Which biaxial strain in the (001) plane gives Al5AgSe8 (F-43m) the wanted band gap

At which biaxial strain in the (001) plane does Al5AgSe8 (F-43m) have a band gap of 1.98 eV, within 0.03 eV? The calculations below, done with HSE06@PBE in GPAW 26.7.0, answer this. Before these calculations, the structures were relaxed with PBE, a different method. The available settings for runs are -4.5, -3, -1.5 and 0 %, and no others.

Run one, at 0 %: 1.35 eV. With the first run at the limit of the range giving a value that was too low, every remaining setting lies on one side of it. Next in line was -3 %, which gave 1.78 eV. The linear estimate from the last two runs is about -4.4 %. The closest setting available is -4.5 %, giving 1.96 eV. This meets the target of 1.98 eV within the tolerance, and the search stops after three runs.